# Matching a target longitudinal speed of sound within crystals of space group R3

A longitudinal speed of sound of 7.99 km/s, within 0.09 km/s, is sought among 14 crystals of space group R3. The longitudinal speed of sound of each candidate is obtained separately from a MACE-MPA-0+D3(BJ) calculation in MACE.

The following table lists the candidates with the mean atomic mass of each, taken as known.

| candidate | mean atomic mass (u) |
|---|---|
| Zr3Si3N8 | 33.6 |
| YGaIn2O6 | 48.4 |
| Hf3Si3N8 | 52.3 |
| MgZn3Si2Sn2O12 | 35.3 |
| ScIn3O6 | 48.5 |
| Li4TaNb3O12 | 34.0 |
| YAl2GaO6 | 30.9 |
| ScAlIn2O6 | 39.8 |
| Ga5BN6 | 37.0 |
| ZnCdSn2O6 | 51.1 |
| Y3GaO6 | 43.2 |
| LiTaNbAgO6 | 48.5 |
| Sc4Al2GaInO12 | 30.5 |
| LaScAl2O6 | 33.4 |

Within crystals of space group R3, previous results suggest that a higher mean atomic mass usually comes with a lower longitudinal speed of sound, so the mean atomic mass serves as a guide.

The search opens with Li4TaNb3O12, for which the result is 6.14 km/s. Since the result lies below the target, the next candidate should have a lower mean atomic mass. The crystal YAl2GaO6, with 30.9 u, gives 7.68 km/s. The value is too low, which points to a lower mean atomic mass. The next choice, Sc4Al2GaInO12 at 30.5 u, yields 7.95 km/s. This meets the target of 7.99 km/s within the tolerance, so this crystal is the match, after three runs.